# Crystals that contain aluminium screened for a target formation energy

Which of 12 crystals that contain aluminium has a formation energy of -2.7287 eV/atom, within 0.0600 eV/atom? To answer this, the formation energy was calculated for one candidate at a time with PBEsol in VASP. From earlier calculations, the mean nearest-neighbour distance is already known for every candidate. These values are collected below.

| candidate | mean nearest-neighbour distance (Å) |
|---|---|
| Mg2Al3InO8 (Cm) | 1.9093 |
| ScAlIn2N4 (P3m1) | 2.0361 |
| Rb2AlTlCl6 (P4/mmm) | 2.7254 |
| Al5InN6 (R3) | 1.9117 |
| NbAl2CoNi2 (Amm2) | 2.4787 |
| Sc2Al3Ga2N7 (Cm) | 2.0303 |
| Al5Ga (C2/m) | 2.7912 |
| Al7Co (P-6m2) | 2.6673 |
| Al2Ga3InSb6 (P31m) | 2.6676 |
| AlIn2Sb2As (I-4m2) | 2.6687 |
| AlMo3 (Cu3Au type) | 2.7788 |
| Li2AlPd (F-43m) | 2.6140 |

Earlier results for crystals that contain aluminium show that those with a larger mean nearest-neighbour distance mostly have a higher formation energy. This trend guided the choice of candidates.

Calculation starts with NbAl2CoNi2, which gives -0.4265 eV/atom. The value lies above the target. The search therefore moves to Mg2Al3InO8, whose mean nearest-neighbour distance of 1.9093 Å is smaller, and obtains -2.7146 eV/atom. Because this result lies within the tolerance, this crystal is the one sought, identified after two runs.